We want to know at which share of In replaced by Al the shear modulus of In4As3P (Amm2) reaches 28.98 GPa, within 0.50 GPa. We answer this with SevenNet-l3i5 calculations in SevenNet 0.13.0. Runs are available at 0, 25, 50, 75 and 100 % and at no other settings.

The search opens with a run at 75 %, which gives 31.87 GPa. The value lies above the target. One point does not show the direction of change, so we try 25 % next and get 27.42 GPa. Fitting a straight line through the last two runs, we expect the target near 43 %. The closest setting available is 50 %, and there the result is 28.91 GPa. This is within the tolerance, so the search is complete.